# Search among films with (11-20) faces that contain sulfur for a target electron affinity

We search 10 films with (11-20) faces that contain sulfur for an electron affinity of 1.5 eV, within 0.1 eV. Each candidate is calculated in turn with r2SCAN in GPAW 26.7.0.

For each candidate, the band gap from earlier calculations is shown in the table.

```json
[
  {"candidate": "CdZnS2(11-20)", "crystal structure": "P3m1", "film": "5.9 Å", "band gap (eV)": 2.68},
  {"candidate": "Li2S(11-20)", "crystal structure": "P6_3/mmc", "film": "9.7 Å", "band gap (eV)": 3.76},
  {"candidate": "CdHgS2(11-20)", "crystal structure": "R3m", "film": "6.2 Å", "band gap (eV)": 1.63},
  {"candidate": "Pb2TeS(11-20)", "crystal structure": "R-3m", "film": "8.9 Å", "band gap (eV)": 1.42},
  {"candidate": "HgPbS2(11-20)", "crystal structure": "R3m", "film": "4.1 Å", "band gap (eV)": 2.22},
  {"candidate": "Hg2TeS(11-20)", "crystal structure": "R3m", "film": "4.4 Å", "band gap (eV)": 1.57},
  {"candidate": "Zn2TeS(11-20)", "crystal structure": "R3m", "film": "4.0 Å", "band gap (eV)": 3.15},
  {"candidate": "Mg3Se2S(11-20)", "crystal structure": "P3m1", "film": "4.1 Å", "band gap (eV)": 3.40},
  {"candidate": "LiCuS(11-20)", "crystal structure": "P6_3/mmc", "film": "3.9 Å", "band gap (eV)": 2.73},
  {"candidate": "Sn3TeSeS(11-20)", "crystal structure": "P3m1", "film": "6.4 Å", "band gap (eV)": 0.59}
]
```

For films with (11-20) faces that contain sulfur, a larger band gap mostly goes with a smaller electron affinity. The choice of candidate follows this.

1. First candidate: CdHgS2(11-20). Result: 4.3 eV.
2. The result exceeds the target. We move to Li2S(11-20), with a larger band gap of 3.76 eV, and get 1.5 eV.

That is within the tolerance, so this crystal is the one sought. The search took two runs.